### Tuning AlGa3InN5 (Cm) to a wanted volume per atom by varying the strain along [100] under uniaxial stress

At what strain along [100] under uniaxial stress does AlGa3InN5 (Cm) reach a volume per atom of 12.36 Å³, to within 0.01 Å³? Calculations with PBE in VASP can settle this. Only the following settings are available for the runs: 0, +1, +2 and +3 %.

I started at 0 %, which gives 12.29 Å³.

The value so far is too low. Since stretching a crystal usually gives it more volume, the next setting to try is +2 %, and that gives 12.44 Å³.

From the last two results, a straight line hits the target at roughly +0.9 %. The nearest setting, +1 %, gives 12.36 Å³.

That meets the target within the tolerance, and the search ends here.